Question: at which biaxial strain in the (001) plane does the density of Ni2Si (Pnma) reach 7.3 g/cm³, within 0.1 g/cm³? Calculations with PET-MAD-S 1.6 in UPET answer it. We can run at -3, -1.5, 0, +1.5 and +3 % only.

At -3 %, the first run gives 7.9 g/cm³.

Because stretching a crystal usually lowers its density, a value that is too high points to 0 % as the next setting. It gives 7.6 g/cm³.

A straight line through the last two runs reaches the target at about +3.0 %. The nearest available setting, +3 %, gives 7.3 g/cm³.

The target, 7.3 g/cm³, is reached within tolerance, so the search ends here after three runs.